Matching a wanted density across crystals of three elements

Sought among 12 crystals of three elements: a density of 6.752 g/cm³, within 0.100 g/cm³. Candidates are calculated one at a time with RPBE+D3 in VASP.

Each candidate with its mean atomic mass, known beforehand:

```
candidate,structure,mean atomic mass (u)
LiAlSi,P4/nmm,20.67
AlInP2,Pmn2_1,50.94
Mg3ZnO4,P4/mmm,25.29
InAlSb2,P-4m2,96.33
BaSnO3,cubic perovskite,60.81
AlGaO3,R3,28.94
Cd3HgSe4,P-43m,106.71
BiIO,P4/nmm,117.29
Mg3ZnO4,Pm-3m,25.29
Al4SbAs3,P3m1,56.81
B2SbAs,P-4m2,54.58
InB3As4,P-43m,55.87
```

For crystals of three elements, earlier results link a higher mean atomic mass mostly to a higher density. The choice of candidates follows this.

1. Candidate 1 is Mg3ZnO4 (Pm-3m), with a density of 4.305 g/cm³.
2. Below the target, so a higher mean atomic mass is tried next. BaSnO3, at 60.81 u, gives 6.812 g/cm³.

Match found after two runs: this crystal meets 6.752 g/cm³ within tolerance.